For SrZrAl2O6 (R32), the question was at which pressure its minimum direct gap would equal 3.582 eV, within 0.006 eV. It was answered with PBEsol calculations run in GPAW. No runs were possible at settings other than 0, 4, 8 and 16 GPa.

The first run, at 8 GPa, gave 3.646 eV. The value was above the target. With only one run the direction was unknown, so a second run followed at 4 GPa, giving 3.617 eV.

From the last two runs, a linear estimate placed the target near -0.8 GPa. The closest setting that could be used was 0 GPa, where the value was 3.583 eV. This met the target within the tolerance. In all, three runs were made.